With PBEsol in VASP, 11 crystals of three elements are calculated one at a time until a formation energy within 0.070 eV/atom of -0.855 eV/atom is found. Below is the known mean atomic mass of every candidate.

| candidate | mean atomic mass (u) |
|---|---|
| GaPt2Re (Heusler) | 161.52 |
| HgPtSi (half-Heusler) | 141.25 |
| Fe2CoSn3 (Cmmm) | 87.79 |
| AlAgS2 (P-4m2) | 49.74 |
| HfGe3O8 (Amm2) | 43.70 |
| LiMgN (P4_2/mmc) | 15.08 |
| Zn2SeS (R-3m) | 60.45 |
| V3MoSi2 (Fmm2) | 50.82 |
| CrIn2F4 (I4/mmm) | 51.09 |
| Al4CoPt3 (R3) | 94.01 |
| MgMn6Ge6 (P6/mmm) | 60.75 |

Earlier results for crystals of three elements show that those with a higher mean atomic mass mostly have a higher formation energy. This guides the choice of candidates.

HfGe3O8 is calculated first, giving a formation energy of -2.044 eV/atom. The result falls short of the target. The next candidate therefore has a higher mean atomic mass: Al4CoPt3 (94.01 u), which gives -0.880 eV/atom. That identifies the crystal in question, and the search stops here.